Strain along [11-20] under uniaxial stress needed for a given volume per atom in V3S4 (P6_3/m)

We look for the strain along [11-20] under uniaxial stress that brings the volume per atom of V3S4 (P6_3/m) to 16.60 Å³, within 0.01 Å³, using r2SCAN calculations in GPAW 26.7.0. Runs are possible only at the following settings: -0.8, 0, +0.8 and +1.6 %.

Starting at 0 %, the result is 16.67 Å³. So far the value is too high, and stretching a crystal usually gives it more volume. Hence the next run uses -0.8 %. Result: 16.60 Å³. That is within the tolerance. The search stops here, after two runs.